### A target density among crystals of three elements

One candidate at a time, r2SCAN calculations in the unnamed plane-wave code give the density of 11 crystals of three elements, until one reaches 5.29 g/cm³ within 0.20 g/cm³.

The mean atomic mass of each candidate is already known and is listed below.

```
candidate  structure  mean atomic mass (u)
Cd2HgO3         R-3m                 78.90
NbVN2          P-6m2                 42.97
Mg2TeS          P3m1                 52.07
Ag2GeS3       Cmc2_1                 64.09
Ti2CN           C2/m                 30.44
Ge3Sn3P8          R3                 58.70
CaMnF6         Fm-3m                 26.13
SnSiO4          Pnc2                 35.13
PdPtGe            Pm                124.71
LiWO3           R-3c                 47.76
TaBiO4          Pbcn                 75.65
```

In crystals of three elements, the density is mostly higher when the mean atomic mass is higher, as earlier results show. The search uses this trend to pick candidates.

For SnSiO4, the first candidate, the result is 5.96 g/cm³.

To lower the result, the search moves to a lower mean atomic mass, choosing Ti2CN (30.44 u). Its result is 5.16 g/cm³.

The value meets the target 5.29 g/cm³ within the tolerance, so this crystal is the result of the search.